This search looks for the pressure that gives GaInN2 (P4/mmm) a volume per atom of 10.6 Å³, within 0.1 Å³. All runs use PBEsol in VASP. Calculations can be done for 0, 5, 10 and 20 GPa and for no other settings.

Starting point: 0 GPa. Result: 11.2 Å³.
The result is too high. From physics, pressure lowers the volume per atom. That points to 5 GPa as the next setting. 5 GPa gives 10.9 Å³.
A straight line through the last two runs reaches the target at about 10.0 GPa. The nearest available setting is 10 GPa. It gives 10.7 Å³.
This is within the tolerance. The search ends here.